### Which strain along [111] under uniaxial stress gives Al3Co (Cu3Au type) the density we want

So for Al3Co (Cu3Au type), we're looking for the strain along [111] under uniaxial stress where the density comes out at 4.353 g/cm³, within 0.006 g/cm³. The runs are PBEsol, done in Quantum ESPRESSO 7.5. Runs are possible at -3, -1.5, 0, +1.5 and +3 %. That's the full list.

We start at 0 %. That gives 4.369 g/cm³. The last value was too high. We know stretching a crystal usually lowers its density. That tells us the side to search. +3 % is next, and it gives 4.312 g/cm³. The straight line through the last two results reaches the target near +0.8 %. So next is +1.5 %, the closest we have. That gives 4.341 g/cm³. Look at 0 % and +1.5 %. They are next to each other, and 4.353 g/cm³ lies between their results. But neither is within the tolerance. +1.5 % is closer, with 4.341 g/cm³. If we join the two results with a straight line, we reach 4.353 g/cm³ at roughly +0.9 %.